Finding the strain along [001] under uniaxial stress that gives Co2PdPt (Cmmm) a chosen Fermi velocity

For Co2PdPt (Cmmm), I searched for the strain along [001] under uniaxial stress that gives a Fermi velocity of 2.949 ×10⁵ m/s within 0.020 ×10⁵ m/s, using calculations with PBE in VASP. The settings available to me were -2, -1, 0, +1 and +2 %, and no others.

I began with a run at 0 %, which gave 3.129 ×10⁵ m/s. The value was above the target, but with only one run I did not know in which direction to change the setting. I therefore tried +2 % next and got 2.953 ×10⁵ m/s. So the answer is +2 %, where the value is 2.953 ×10⁵ m/s. This took two runs.